Here we search 15 crystals that contain niobium for one with a minimum direct gap of 2.35 eV, with a tolerance of 0.10 eV. Each step is a WC calculation in SIESTA for a single candidate. Before starting, it helps to list what we already know: the mean atomic mass of every candidate.

```
candidate     structure  mean atomic mass (u)
NbAlO4             P2/c                 30.65
ScNbO4             P2/c                 33.64
TaNb3N4            Pmm2                 64.46
YNbO4              P2/c                 40.97
NaNbO3              R3c                 32.78
TaNbAg2O6           R-3                 58.56
Li2NbSbO6           R-3                 32.45
NbFeSb     half-Heusler                 90.17
NbBO4          I4_1/amd                 27.95
RbLiNb2O6            R3                 37.42
AgNbO3             C2/m                 49.75
LiNbO3              R3c                 29.57
Sr2ScNbO6          Amm2                 40.91
Sr2ScNbO6          I4/m                 40.91
Nb2Cd2O7          Fd-3m                 47.51
```

Earlier results tell us something helpful about crystals that contain niobium: those with a higher mean atomic mass mostly have a smaller minimum direct gap. We let this guide the search.

Starting with AgNbO3, we get a minimum direct gap of 1.64 eV. We are below the target, so we go to RbLiNb2O6, whose mean atomic mass of 37.42 u is lower. This gives 3.89 eV. If the mean atomic mass and the result were linked by a straight line, the target would sit at about 45.86 u. We choose Nb2Cd2O7, whose mean atomic mass of 47.51 u is closest, and get 2.33 eV. This crystal matches the target closely enough, and the search is complete.